A target density of 11.151 g/cm³, with a tolerance of 0.020 g/cm³, is set for HfB2 (P6/mmm). The required strain along [0001] under uniaxial stress is located by calculations with PBE in CP2K. Calculations can be carried out at -3, -1.5, 0, +1.5 and +3 % and at no other settings.

The initial calculation is performed at -1.5 % and yields 11.305 g/cm³.

The value obtained so far is too high. Since stretching a crystal usually lowers its density, +1.5 % was run next, and 11.090 g/cm³ was obtained.

By linear estimate, the target should be reached at about +0.6 %. The next run is therefore made at 0 %, which gives 11.199 g/cm³.

No setting gives a result within the tolerance. The target of 11.151 g/cm³ lies between the results for the neighbouring settings 0 % and +1.5 %, but neither is close enough. The closest is 0 %, with 11.199 g/cm³. A straight line between the two results reaches 11.151 g/cm³ at about +0.7 %.

All runs are reported below in the sequence in which they were performed.

| strain (%) | density (g/cm³) |
|---|---|
| -1.5 | 11.305 |
| 1.5 | 11.090 |
| 0 | 11.199 |